Sought is the one among 8 crystals of space group I4/mmm whose density of states near the Fermi level equals 0.66 states/eV per atom within 0.03 states/eV per atom. Each candidate is calculated in turn with BLYP using VASP. All calculations use structures relaxed beforehand with r2SCAN. Known values of mean atomic mass for all candidates:

| candidate | mean atomic mass (u) |
|---|---|
| Sr2Ti2Sb2OF2 | 63.17 |
| Fe2PdPt5 | 149.19 |
| MnFe2Pt5 | 142.75 |
| Ti2Pd | 67.38 |
| Fe2CoPt5 | 143.25 |
| CuAgSn | 96.71 |
| Fe2NiPt5 | 143.22 |
| Ti2VN3 | 31.45 |

Among crystals of space group I4/mmm, a higher mean atomic mass has mostly gone with a higher density of states near the Fermi level in earlier results, and the search uses this as a guide.

Starting with Fe2NiPt5, the calculation gives 1.10 states/eV per atom. The next candidate, Ti2Pd, has a lower mean atomic mass (67.38 u), as the last result was too high. It gives 0.67 states/eV per atom. The target of 0.66 states/eV per atom is met within the tolerance by this crystal, and no further candidates are needed.